Selection of a crystal with a target minimum optical phonon frequency from crystals with the Heusler structure

Calculations with PBEsol in GPAW 26.7.0 are used to identify which of 9 crystals with the Heusler structure has a minimum optical phonon frequency of 95 cm⁻¹, within 5 cm⁻¹. The candidates are treated one at a time.

Prior to the search, the mean atomic mass of each candidate is known. These values are given below.

| candidate | mean atomic mass (u) |
|---|---|
| LaAlHg2 | 141.77 |
| Ni2OsSi | 83.93 |
| NbWMo2 | 117.16 |
| CdAg2Sn | 111.72 |
| LiGa2Au | 85.84 |
| FeRu2Si | 71.52 |
| Co2CuSn | 75.03 |
| GaPt2Re | 161.52 |
| ZnPd2Bi | 121.80 |

In earlier results for crystals with the Heusler structure, the mean atomic mass and the minimum optical phonon frequency mostly move in opposite directions: a higher mean atomic mass goes with a lower minimum optical phonon frequency. This is used to select candidates. The first crystal calculated is Ni2OsSi, with the result 167 cm⁻¹. This is too high, so a crystal with a higher mean atomic mass is taken next: ZnPd2Bi, whose mean atomic mass is 121.80 u. It gives 95 cm⁻¹. The result matches the target of 95 cm⁻¹, so this is the crystal that was looked for.